The objective was a transverse strain of 0.412 % (tolerance 0.070 %) for SrTiO3 (cubic perovskite), adjusted through the strain along [111] under uniaxial stress. Runs were done in GPAW with PBEsol. Only the settings -3, -1.5, +1.5 and +3 % were available for runs.

Run one was done at +3 % and gave -0.713 %.

Because a crystal that is stretched in one direction usually shrinks across it, and because the value so far was too low, the search continued with -1.5 %. This run gave 0.379 %. That value lay within the tolerance, and the search was closed.